The target is a maximum zone-centre phonon frequency without LO shift of 275 cm⁻¹, within 20 cm⁻¹, among 14 crystals of four elements. Calculations with MACE-MPA-0 in MACE were done for one candidate at a time. For each of the candidates, the volume per atom is known from previous calculations. These values are given below.

| candidate | volume per atom (Å³) |
|---|---|
| SrZrTeO2 (P4/mmm) | 21.50 |
| Mg2GeTe2O2 (Cm) | 21.39 |
| Ga2Sb3AsN4 (Imm2) | 18.32 |
| SrCu2P2O6 (I4/mcm) | 14.33 |
| HfTiPb2O6 (Imm2) | 13.77 |
| Zr2HfTaN4 (P-6m2) | 11.63 |
| AlCoCuRu (F-43m) | 12.65 |
| Cu4Te2SeS (P3m1) | 22.45 |
| InAgPdRe (F-43m) | 17.14 |
| Gd2ScAlO6 (P4/mmm) | 11.79 |
| KTiPI (R3m) | 27.51 |
| AlIrBi2O6 (P4/mmm) | 11.83 |
| MnFe2NiB4 (Pm) | 7.85 |
| Ba2CaHf3O9 (Amm2) | 14.56 |

In earlier results for crystals of four elements, the volume per atom and the maximum zone-centre phonon frequency without LO shift mostly move in opposite directions, with a larger volume per atom going with a lower maximum zone-centre phonon frequency without LO shift, and this guided the choice. The calculation for HfTiPb2O6, the first candidate, gives 766 cm⁻¹. Since the result is too high, I moved to Cu4Te2SeS, whose volume per atom is larger at 22.45 Å³, and this gives 297 cm⁻¹. The value is above the target, so the next candidate has a larger volume per atom. This is KTiPI (27.51 Å³), which gives 285 cm⁻¹. This is close enough to 275 cm⁻¹ to meet the tolerance, so this crystal is the one that was wanted.